Searching crystals that contain carbon for a chosen elastic constant C12

Among 11 crystals that contain carbon, we want one with an elastic constant C12 of 103.8 GPa, give or take 4.0 GPa. The calculations use MACE-MPA-0 in MACE and treat one candidate per run.

For each candidate, the volume per atom is already available from earlier calculations. The values are as follows.

```
candidate   structure  volume per atom (Å³)
MgNbC2         P4/mmm                  11.4
Ti2V2WC5         R-3m                   9.7
NiP4C3          I-42m                  11.4
AlFe3C          Pm-3m                  10.5
AlGaCO           P3m1                  12.4
Mn6ZnHgCN      P4/mmm                  12.1
Ta2V2CN3         P3m1                   9.7
Ti3Nb3C2N4       P3m1                  10.4
CrAlWC         P6_3mc                  12.4
CrMoCN           P3m1                   9.2
TiSiC2            R3m                  11.8
```

Among crystals that contain carbon, a larger volume per atom has mostly gone with a lower elastic constant C12 in earlier results, and the search uses this to choose the next candidate.

For the first candidate, TiSiC2, the calculation gives 155.2 GPa.

The result is above the target. We move to a crystal with a larger volume per atom, AlGaCO at 12.4 Å³, and obtain 104.0 GPa.

This is the crystal the search was looking for.